# Films with (110) faces that contain silicon: search for a crystal with the required ionisation energy

The task was to find which of 15 films with (110) faces that contain silicon has an ionisation energy of 3.9 eV, within 0.1 eV. The ionisation energy was calculated for one candidate at a time with PBEsol in GPAW. Previously calculated band gaps of the candidates are listed below.

| candidate | crystal structure | film | band gap (eV) |
|---|---|---|---|
| SiTe2(110) | I-42d | 6.7 Å | 1.0 |
| Mg2Si3GeN6(110) | – | 10 Å, Ge at the surface | 2.1 |
| MgSiN2(110) | I-42d | 8.1 Å | 2.5 |
| Zn2SiO4(110) | I-42d | 5.0 Å | 2.8 |
| SnSiO4(110) | C222_1 | 15.3 Å | 2.6 |
| Cs2SiF6(110) | Fm-3m | 6.3 Å | 6.5 |
| Si(110) | diamond | 5.8 Å, H-capped | 1.4 |
| SiS2(110) | I-42d | 11.4 Å | 2.4 |
| Y2Si2O7(110) | C2/m | 16.1 Å | 4.3 |
| Mg2Si(110) | antifluorite | 11.2 Å | 0.3 |
| Si4SbN3O2(110) | – | 9 Å, Sb at the surface | 0.7 |
| MgSiP2(110) | I-42d | 4.1 Å | 1.3 |
| ZrSiO4(110) | I4_1/amd | 7.0 Å | 4.2 |
| Si4PN3O2(110) | – | 9 Å, P at the surface | 1.9 |
| MgSiAs2(110) | I-42d | 8.4 Å | 0.9 |

Previous results for films with (110) faces that contain silicon had shown that a larger band gap was mostly accompanied by a higher ionisation energy, and the next pick was based on this.

1. Run one was done for Cs2SiF6(110) and gave 7.9 eV.
2. To bring the value down, a smaller band gap was needed. Si(110), at 1.4 eV, was calculated and returned 4.8 eV.
3. Too high. The next candidate, Mg2Si(110), had a smaller band gap (0.3 eV) and gave 4.0 eV.

Mg2Si(110) gave 4.0 eV and met the target. The search was closed after three runs.